Calculations with r2SCAN, run in VASP 6.6.1, are used to find the pressure that gives Hf3GeO8 (Cmmm) a band gap of 2.01 eV within 0.01 eV. Runs may be made at 0, 3, 6, 9 and 12 GPa. No other settings are possible.

The first run, at 3 GPa, gives 1.98 eV. Too low. With one run only, the direction is unclear, and a second run at 0 GPa is made. It yields 1.94 eV. From a straight line through the last two points, about 5.2 GPa is expected to meet the target. The nearest setting is 6 GPa, and it gives 2.01 eV. This is within the tolerance, and the search ends here.